We sought the crystal among 12 crystals that contain titanium whose formation energy is −1.018 eV/atom, within 0.080 eV/atom. The formation energy was calculated for one candidate at a time with PBEsol in VASP 6.6.1. The mean nearest-neighbour distance of each candidate is known from earlier calculations and is listed below.

| candidate | structure | mean nearest-neighbour distance (Å) |
|---|---|---|
| Ti4HF7 | P-43m | 2.17 |
| Ti2BrN | P-6m2 | 2.29 |
| Ti5Te4 | I4/m | 2.77 |
| HfTiVWO8 | Pm | 1.87 |
| TiWN | R3m | 2.08 |
| TiNb5CrWC4 | Pm | 2.10 |
| ZrTiPd2Si4 | Pm | 2.47 |
| TiPdSi | half-Heusler | 2.52 |
| Ti3V2N5 | Immm | 2.07 |
| Hf4TiCrC2N4 | Amm2 | 2.14 |
| TiCu2Ir | F-43m | 2.58 |
| KTiPBr | R3m | 2.71 |

Earlier results for crystals that contain titanium show that those with a larger mean nearest-neighbour distance mostly have a higher formation energy. This trend guides the choice of candidates.

1. The first calculation, for Ti4HF7, gave −2.362 eV/atom.
2. With the result below the target, we turned to KTiPBr, whose mean nearest-neighbour distance of 2.71 Å is larger. It yielded −0.930 eV/atom.
3. Since the value was above the target, we chose a crystal with a smaller mean nearest-neighbour distance. The choice was TiCu2Ir, at 2.58 Å, which gave −0.261 eV/atom.
4. For TiCu2Ir, the result went in the wrong direction. The mean nearest-neighbour distance alone therefore does not settle the outcome. Since the value was above the target, we chose a crystal with a smaller mean nearest-neighbour distance. The choice was ZrTiPd2Si4, at 2.47 Å, which gave −0.585 eV/atom.
5. From the last two results, a linear estimate puts the target at a mean nearest-neighbour distance of roughly 2.32 Å. Among those left, Ti2BrN is nearest with 2.29 Å. It yielded −1.023 eV/atom.

It is therefore the crystal that was looked for. The search required five runs.